The question was at which pressure the electron mean free path at 300 K of TaC (rock salt) reached 3.71 nm, within 0.05 nm. I answered it with calculations using r2SCAN in the unnamed code. Only the settings 0, 4, 8, 12 and 16 GPa were available for runs, so I could not check anything in between.

At 8 GPa, the first result was 4.10 nm. This was too high. With only one result I could not tell which way to move, so the second run was at 4 GPa, giving 3.83 nm. The last step had gone the right way but not far enough, so the next run was at 0 GPa, further on. It gave 3.56 nm. The search ended without a match. 3.71 nm lay between the results for the neighbouring settings 0 GPa and 4 GPa, yet both missed it by more than the tolerance. I reported 4 GPa, which gave 3.83 nm, as the closest. Linear interpolation between the two put the target at roughly 2.2 GPa.

The runs described above, in the order they were made, were as follows:

| pressure (GPa) | electron mean free path at 300 K (nm) |
|---|---|
| 8 | 4.10 |
| 4 | 3.83 |
| 0 | 3.56 |